# A target band gap among films that contain lithium

Question: which of 13 films that contain lithium has a band gap of 1.26 eV, within 0.10 eV? The band gap is calculated with PBEsol in VASP, one candidate at a time. Each candidate's mean nearest-neighbour distance, as found in earlier calculations, is given in the table.

```
candidate,crystal structure,film,mean nearest-neighbour distance (Å)
LiMg2(10-10),P-3m1,5.5 Å,3.0126
LiGaO2(11-20),R-3m,7.3 Å,1.9312
Li2ScBiS4(010),C2/m,9.4 Å,2.4770
LiAgF2(10-10),R-3m,5.1 Å,1.9086
LiNbO3(11-20),R3c,10.3 Å,1.8777
LiInO2(001),I4_1/amd,4.6 Å,2.1479
LiAgCl2(11-20),R3m,8.0 Å,2.3482
LiMgSb(110),half-Heusler,15.6 Å,2.7100
LiYS2(11-20),R-3m,3.9 Å,2.4131
NaLiAsPN4(100),I-4,7.4 Å,1.8051
Li2MgPb(0001),P6_3/mmc,13.0 Å,2.8341
LiAg(110),–,"10 Å, Ag at the surface",2.5753
LiAl3(111),Cu3Au type,9.3 Å,2.8029
```

Since earlier results for films that contain lithium mostly pair a larger mean nearest-neighbour distance with a smaller band gap, the search is guided by the mean nearest-neighbour distance.

1. For LiAgCl2(11-20), the first candidate, the band gap is 2.81 eV.
2. The result is above the target. A larger mean nearest-neighbour distance is needed, so Li2MgPb(0001) (2.8341 Å) comes next and gives 0.00 eV.
3. Linear estimate from the last two results: mean nearest-neighbour distance about 2.6162 Å. The nearest remaining candidate, LiAg(110) at 2.5753 Å, gives 0.00 eV.
4. The result is below the target. A smaller mean nearest-neighbour distance is needed, so LiYS2(11-20) (2.4131 Å) comes next and gives 3.02 eV.
5. The last two results give a linear estimate of about 2.5076 Å for the mean nearest-neighbour distance. Among the rest, Li2ScBiS4(010) (2.4770 Å) is nearest. It gives 1.21 eV.

With this result the target 1.26 eV is met, and this crystal is the answer.